### Which biaxial strain in the (001) plane gives BP (zinc blende) the wanted volume per atom

At what biaxial strain in the (001) plane does the volume per atom of BP (zinc blende) reach 11.91 Å³, within 0.02 Å³? Calculations with PBE in the unnamed plane-wave code answer the question. Runs were possible at a fixed set of values, namely 0, +0.75, +1.5 and +2.25 %.

The first run, at 0 %, gives 11.76 Å³.

A known effect guides the next step: stretching a crystal usually gives it more volume. The value so far is too low. So the search moves to +0.75 %. That run gives 11.90 Å³.

This result is close enough to the target of 11.91 Å³. The search is over after two runs.